Which of these 9 crystals of two elements has a volume per atom of 9.62 Å³, within 0.50 Å³? We'll check them one by one, using revPBE in GPAW 26.7.0. Here's the mean atomic mass of each candidate. That part is known already.

```
candidate	structure	mean atomic mass (u)
Cu2O	Pn-3m	48
AgCl	CsCl type	72
WC	WC type	98
CuO	CsCl type	40
NbC	rock salt	52
BN	zinc blende	12
ZrS	rock salt	62
GaAs	zinc blende	72
SnO2	P4_2/mnm	50
```

In crystals of two elements, earlier results link the two. A higher mean atomic mass mostly means a larger volume per atom. We let that steer the choice.

We start with WC. Its volume per atom comes out at 10.62 Å³. The value is too high, so we move to a lower mean atomic mass. We take GaAs (72 u) and get 24.65 Å³. That's the wrong way for GaAs, even though the rule of thumb said otherwise. So the mean atomic mass isn't everything. The search goes on. Since the result is too high, BN follows, its mean atomic mass being lower at 12 u. It gives 6.01 Å³. Below target. Next is CuO, whose mean atomic mass is higher, at 40 u. We get 9.42 Å³. Good. This is the crystal we wanted.